The question is simple to state: what strain along [0001] under uniaxial stress gives Cd6TeSe3S2 (P31m) a mean nearest-neighbour distance of 2.597 Å, to within 0.001 Å? Calculations with PBEsol in Quantum ESPRESSO provide the answer. For this question, I am limited to -1.2, 0, +1.2 and +2.4 %.

The first run, at 0 %, gives 2.591 Å. My result is too low at this point. Since stretching a crystal usually moves its atoms apart, the next setting should be +2.4 %. It gives 2.597 Å. This is within the tolerance, so the search ends here.